## NbVCN (P3m1): search over biaxial strain in the (0001) plane for a target Fermi velocity

Using r2SCAN in VASP, I vary the biaxial strain in the (0001) plane until the Fermi velocity of NbVCN (P3m1) is 3.746 ×10⁵ m/s to within 0.020 ×10⁵ m/s. For this, I am restricted to runs at -3, -1.5, 0, +1.5 and +3 %.

At 0 % the result is 3.544 ×10⁵ m/s.
Below target. One run is not enough to choose a direction, so next is −3 %, giving 3.735 ×10⁵ m/s.
That matches 3.746 ×10⁵ m/s within tolerance. Done.